Among 9 crystals of space group Cm, one with a Young's modulus of 35.9 GPa, within 7.0 GPa, is sought. Each candidate gets a separate PET-MAD-S 1.6 calculation in UPET.

From earlier calculations, the candidates have the following volumes per atom:

```
candidate     volume per atom (Å³)
Ga5AsP3N                     18.59
Zn2Cd3TeSe4                  27.40
ZrHf5CN5                     11.88
SiSnPb                       31.80
Cd6TeSe5                     29.87
Si9GeC4                      13.98
Zn2CdHgTe4                   31.81
Zn2Cd4Te3Se3                 29.70
AlGa3In2Sb6                  31.01
```

In earlier results for crystals of space group Cm, those with a larger volume per atom mostly have a lower Young's modulus. The choice of candidate follows this trend.

First calculated is Zn2Cd3TeSe4: 51.3 GPa.

This is too high, so the next candidate has a larger volume per atom: Zn2Cd4Te3Se3, at 29.70 Å³. It gives 44.4 GPa.

Above the target. Next is Cd6TeSe5, whose volume per atom is larger at 29.87 Å³, giving 38.8 GPa.

This is the crystal the search was looking for.